We look for the thickness of a film with (001) faces that gives Ni (fcc) a mean nearest-neighbour distance of 2.4825 Å, within 0.0007 Å. Each run is an MEAM calculation in LAMMPS. Runs were possible at a fixed set of settings only. These were 5.3, 10.6, 15.8 and 21.1 Å.

At 10.6 Å, the calculation gives 2.4756 Å. This falls short of the target. A single run cannot show the trend, so we test 15.8 Å. It gives 2.4804 Å.

Right direction, too small a step. At 21.1 Å, further on, the result is 2.4828 Å. That is within the tolerance, and the search ends.